## Looking for the right longitudinal speed of sound among crystals that contain tin

The question is which of 9 crystals that contain tin reaches a longitudinal speed of sound of 3.7 km/s, give or take 0.2 km/s. Each candidate gets its own SevenNet-0 calculation in SevenNet. For guidance, this is the known mean atomic mass of each candidate:

| candidate | mean atomic mass (u) |
|---|---|
| Ba4HfSn3O12 (Im-3m) | 63.8 |
| CuAgSn2 (P-3m1) | 102.2 |
| TiSn3Te8 (R-3m) | 118.7 |
| Si6GeSnC6 (R3m) | 30.9 |
| Si7SnC8 (Pm) | 25.7 |
| Ge3Sn3N8 (P-6) | 49.0 |
| Mg2SnF6 (P-62m) | 31.3 |
| CdSnS3 (R32) | 65.5 |
| PbSnS2 (P4/mmm) | 97.5 |

In crystals that contain tin, the trend from earlier results is that the longitudinal speed of sound is mostly lower where the mean atomic mass is higher. We'll let that guide the choice.

1. First up is Ge3Sn3N8: 5.8 km/s.
2. Too high. Next is CdSnS3, whose mean atomic mass is higher at 65.5 u, and it gives 4.3 km/s.
3. The value being too high, the search turns to CuAgSn2, which has a higher mean atomic mass (102.2 u). Its calculated value is 3.2 km/s.
4. This is too low. A crystal with a lower mean atomic mass is next. This is PbSnS2, with a mean atomic mass of 97.5 u. It gives 3.6 km/s.

This one meets the target of 3.7 km/s within the tolerance, which makes it the crystal we were after.